The strain along [100] under uniaxial stress giving a band gap of 0.752 eV ± 0.010 eV for Ge4Se3S (Pm) is sought. Runs are made with rev-vdW-DF2 in Quantum ESPRESSO. Runs are possible only at the following settings: -1, 0, +1 and +2 %.

At +1 %, 0.840 eV is obtained. Above target. To learn the direction, 0 % is tried next: 0.776 eV. Right direction, too short a step. A run further on, at -1 %, gives 0.714 eV. The target of 0.752 eV is bracketed by the results for -1 % and 0 %, and these settings are neighbours, but both results are outside the tolerance. The search therefore ends without a setting. The closest result is 0.776 eV, obtained with 0 %. A straight line between the two results gives about -0.4 %.